The task: find the biaxial strain in the (110) plane at which AlP (zinc blende) has an in-plane stress of 2.32 GPa, give or take 0.40 GPa. Each trial is a PBE calculation run in CP2K 2026.2. For this exercise, a calculation can be done at -2.4, -1.2, +1.2 and +2.4 %, but not in between or beyond these values.

The first run, at -2.4 %, gives -4.30 GPa.

So far the result is too low. Here it helps that more stretching needs more tensile stress. Following that, we move to -1.2 %, which gives -2.12 GPa.

The last two runs define a straight line that meets the target at around +1.2 %. At +1.2 %, the closest setting, we get 2.05 GPa.

That is close enough to the target of 2.32 GPa, and we can stop.

To keep track of the steps, the following table gives each run in turn, starting with the first.

| strain (%) | in-plane stress (GPa) |
|---|---|
| -2.4 | -4.30 |
| -1.2 | -2.12 |
| 1.2 | 2.05 |